# A target substitution energy among phosphorus-doped crystals that contain tellurium

Out of 9 phosphorus-doped crystals that contain tellurium, one is sought whose substitution energy equals 0.753 eV within 0.050 eV. The substitution energy is computed candidate by candidate with HSE06 in the unnamed plane-wave code.

The table below lists the change in volume per atom for each candidate. These values come from earlier calculations.

\begin{tabular}{lrrr}
\hline
candidate & crystal structure & defect & change in volume (\%) \\
\hline
GaTe & rock salt & P-doped, cell of 32 atoms & -2.09 \\
ZnTe & zinc blende & P-doped, cell of 32 atoms & 1.12 \\
Ga4SnSb2Te & I-42m & P-doped, cell of 32 atoms & -2.72 \\
AgInTe2 & I-42d & P-doped, cell of 32 atoms & -2.38 \\
Hf5Te4 & I4/m & P-doped, cell of 27 atoms & -1.14 \\
Cu2GeTeS2 & Imm2 & P-doped, cell of 30 atoms & -0.14 \\
Ga2TeSe2 & I4\_1md & P-doped, cell of 30 atoms & -0.52 \\
Mo3Te4 & R-3 & P-doped, cell of 28 atoms & -1.29 \\
PdTe & NiAs type & P-doped, cell of 32 atoms & -1.62 \\
\hline
\end{tabular}

In phosphorus-doped crystals that contain tellurium, the substitution energy has mostly increased with the change in volume per atom in earlier results. The search relies on this tendency when choosing candidates.

1. P-doped Ga4SnSb2Te is calculated first. The result is 0.678 eV.
2. This result is too low. A crystal with a larger change in volume per atom is taken next. This is P-doped GaTe, with a change in volume per atom of -2.09 %, and it gives 0.657 eV.
3. The result for P-doped GaTe moved away from the target, against the rule of thumb. The change in volume per atom is therefore not all that counts. The search goes on. Since the result is too low, a candidate with a larger change in volume per atom is chosen. P-doped PdTe has a change in volume per atom of -1.62 % and gives 0.740 eV.

This crystal is therefore the one sought, and the search ends.